We want to find the biaxial strain in the (0001) plane at which MgSiAs2 (R-3m) has a density of 4.25 g/cm³, give or take 0.01 g/cm³. To get there, we run PBE in GPAW. Keep in mind that the choices are 0, +1, +2 and +3 %. We can't do a run at any other setting.

At +1 %, the result is 4.30 g/cm³. So far the result is too high. The physics helps here: stretching a crystal usually lowers its density. Following that, we pick +3 %, which comes out at 4.21 g/cm³. If you draw a straight line through the last two points, it reaches the target near +2.1 %. So we go to +2 %, the closest available, and get 4.25 g/cm³. This result meets the target within the tolerance, and with three runs made, we're finished.